The question here is which strain along [0001] under uniaxial stress sets the mean nearest-neighbour distance of GaInO3 (P6_3/mmc) to 2.0374 Å, within 0.0010 Å, and we answer it with PBE calculations in CP2K. The available settings are -1.5, 0, +1.5 and +3 %, and no others.

The first run, at 0 %, gives 2.0241 Å.

The current result is too low. It is known that stretching a crystal usually moves its atoms apart. The search accordingly steps to +1.5 %, where the value becomes 2.0306 Å.

From a linear estimate through the last two runs, the target lies at about +3.1 %. The closest setting we can use is +3 %, which gives 2.0379 Å.

This is close enough to the target of 2.0374 Å, which ends the search after three runs.